## Steering the density of HfTi2N2O (I4mm) with the biaxial strain in the (001) plane

Which biaxial strain in the (001) plane puts the density of HfTi2N2O (I4mm) at 9.225 g/cm³, allowing 0.030 g/cm³ either way? Runs with LDA in VASP 6.6.1 provide the answer. Runs were possible at a fixed set of values, namely -4.5, -3, -1.5 and 0 %.

A first run at 0 % returns 8.839 g/cm³.

The result is too low. Basic physics says that stretching a crystal usually lowers its density. This makes -1.5 % the sensible next setting. It returns 9.035 g/cm³.

By a linear estimate, the target lies near -3.0 %. The next run uses the closest setting, -3 %. It returns 9.222 g/cm³.

This result is close enough to the target of 9.225 g/cm³. The search is over after three runs.

For reference, the following table collects each run from the text in its original order.

```
strain (%)  density (g/cm³)
0                     8.839
-1.5                  9.035
-3                    9.222
```